# Finding the biaxial strain in the (001) plane that gives EuCo2Si2 (I4/mmm) the density I want

The aim is to locate the biaxial strain in the (001) plane for which the density of EuCo2Si2 (I4/mmm) comes to 7.11 g/cm³ within 0.01 g/cm³, using PBE in VASP. We can run the calculation at -3, -2, -1 and 0 % and at no other setting.

The first run, at -2 %, gives 7.18 g/cm³. Because stretching a crystal usually lowers its density, a result that is too high points toward 0 %. Running that setting gives 7.04 g/cm³. A straight line through the last two runs reaches the target at about -1.0 %. The nearest available setting is -1 %, which gives 7.11 g/cm³. This is close enough to the target of 7.11 g/cm³, and the search ends after three runs.